For TiSiC2 (P3m1), the biaxial strain in the (0001) plane is sought at which the volume per atom equals 11.89 Å³ within 0.03 Å³. The search uses RPBE as implemented in GPAW 26.7.0. The available runs are restricted to -2.4, -1.2, 0, +1.2 and +2.4 %.

The search begins at +1.2 %, where the value is 12.18 Å³.

It is known that stretching a crystal usually gives it more volume. With the present value too high, the search therefore moves to -1.2 %, which returns 11.90 Å³.

This falls within tolerance, so the search is complete after two runs.